Target: a mean nearest-neighbour distance of 2.2142 Å for ZrHf3N4 (Cmmm), with a tolerance of 0.0020 Å. The setting to vary is the biaxial strain in the (001) plane, and the calculations use PBEsol in VASP 6.6.1. The settings available for the runs are -1.5, -0.75, 0, +0.75 and +1.5 %, and no others.

At 0 %, the first result is 2.2384 Å. Our value is too high, and stretching a crystal usually moves its atoms apart. The search therefore moves to -1.5 %, where we get 2.2133 Å. That is within the tolerance, and the search ends after two runs.